Finding the share of Se replaced by S at which ZrHf2Se6 (single layer) reaches a target mean nearest-neighbour distance

To find out at which share of Se replaced by S the mean nearest-neighbour distance of ZrHf2Se6 (single layer) equals 2.6125 Å to within 0.0070 Å, a series of SevenNet-l3i5 calculations was run in SevenNet 0.13.0. Only the settings 0, 33.3, 50, 83.3 and 100 % were available for the runs.

The first run, at 83.3 %, gives 2.5673 Å. Since the value is too low and a single run cannot tell which direction to move in, a second run at 50 % was needed, and it gives 2.5954 Å. A straight line through the last two runs reaches the target at about 30 %, so the next run was made at the nearest available setting, 33.3 %, which gives 2.6132 Å. Since this result lies within the tolerance, the search was complete after three runs.